For Si2Ge3Sn (I-4m2), the strain along [001] under uniaxial stress is varied until the transverse strain is -0.306 % within 0.030 %. Each run is a PBEsol calculation in GPAW 26.7.0. The settings open to us are limited to -1, -0.5, +0.5 and +1 %.

The first run, at -0.5 %, gives 0.148 %. A crystal that is stretched in one direction usually shrinks across it. With the current value too high, that points to +0.5 %, which gives -0.145 %. By a straight line through the last two points, the target lies at about +1.05 %. The run at +1 %, the closest setting available, gives -0.286 %. That meets the target of -0.306 %: +1 % gives -0.286 %.